Finding the biaxial strain in the (0001) plane that gives HfS2 (CdI2 type) a chosen mean nearest-neighbour distance

Task: find the biaxial strain in the (0001) plane that brings the mean nearest-neighbour distance of HfS2 (CdI2 type) to 2.5306 Å. The result may deviate by 0.0008 Å. We compute with PBE+D3(BJ) in VASP. The available settings are -1, -0.5, 0, +0.5 and +1 %. No others can be used.

We start at 0 %. The result is 2.5358 Å. The value so far is too high. We know that stretching a crystal usually moves its atoms apart. The next setting is therefore -0.5 %. It gives 2.5320 Å. The step helped, but not enough. We continue to -1 %. This gives 2.5282 Å. Setting -1 % and setting -0.5 % sit next to each other. Their results enclose 2.5306 Å. Neither is within the tolerance. We report -0.5 %, which gives 2.5320 Å. The target would be reached at about -0.68 % by linear interpolation.

All runs from the steps above are collected below in the order in which they were made.

```
strain (%)  mean nearest-neighbour distance (Å)
0                                        2.5358
-0.5                                     2.5320
-1                                       2.5282
```